## A target surface energy among films that contain strontium

We look for a crystal among 11 films that contain strontium whose surface energy is 0.46 J/m², to within 0.03 J/m². Candidates are calculated one by one with PBE in GPAW. For each candidate, the mean nearest-neighbour distance from earlier calculations is as follows.

```
candidate        crystal structure    film  mean nearest-neighbour distance (Å)
SrCa2MgPb2(100)             Pmn2_1  10.2 Å                                3.081
SrRh2Ge2(101)               I4/mmm  11.8 Å                                2.586
SrAl2Si2(11-20)              P-3m1   6.3 Å                                2.623
Sr3Ca(111)              Cu3Au type  10.2 Å                                4.080
SrSc2HfGe2(100)               I4mm   8.5 Å                                2.821
BaSrBi(010)                   Imm2   8.0 Å                                3.529
SrI2(100)                     Pnma   6.3 Å                                3.326
SrTe(110)                rock salt  11.9 Å                                3.289
SrZn2As2(11-20)              P-3m1   4.3 Å                                2.598
SrSnO3(001)                   Pnma   8.7 Å                                2.131
SrS(110)                 rock salt  12.7 Å                                2.936
```

We rely on a trend seen in earlier results for films that contain strontium. Those with a larger mean nearest-neighbour distance mostly have a lower surface energy. We start with SrTe(110). Its surface energy is 0.58 J/m². The value is too high, which points to a larger mean nearest-neighbour distance. The next choice, BaSrBi(010) at 3.529 Å, yields 0.44 J/m². This crystal meets the target of 0.46 J/m², and the search stops after two runs.